We search 9 crystals of space group Imm2 that contain phosphorus for one with an effective hole mass of 0.080 mₑ, within 0.007 mₑ, computing candidates one by one with LDA in CP2K.

Known values of the minimum direct gap, taken from earlier calculations, are given for all candidates in the table.

```
candidate    minimum direct gap (eV)
Al2GaIn2P5                      1.39
AlGa2SbP2                       0.71
Ga3AsP2                         1.26
GaB2P3                          0.65
Ga5SbAs2P2                      0.45
Ga5AsP4                         1.42
Ga3As2P                         0.82
Ga2In3As2P3                     0.34
AlGaInP3                        1.40
```

Earlier results for crystals of space group Imm2 that contain phosphorus show that those with a larger minimum direct gap mostly have a larger effective hole mass. This guides the choice of candidates.

Starting from Ga3AsP2, the calculated effective hole mass is 0.177 mₑ. Too high. Moving to a smaller minimum direct gap, we try Ga3As2P (0.82 eV) and get 0.114 mₑ. A linear estimate based on the last two results gives a minimum direct gap of about 0.58 eV. Of the remaining crystals, GaB2P3 is closest at 0.65 eV, and its result is 0.274 mₑ. Contrary to the rule of thumb, GaB2P3 moved further from the target. Minimum direct gap alone does not decide the outcome, and we carry on. With the result too high, we turn to Ga2In3As2P3, which has a smaller minimum direct gap (0.34 eV). Result: 0.075 mₑ. Ga2In3As2P3 meets the target with 0.075 mₑ, after four runs.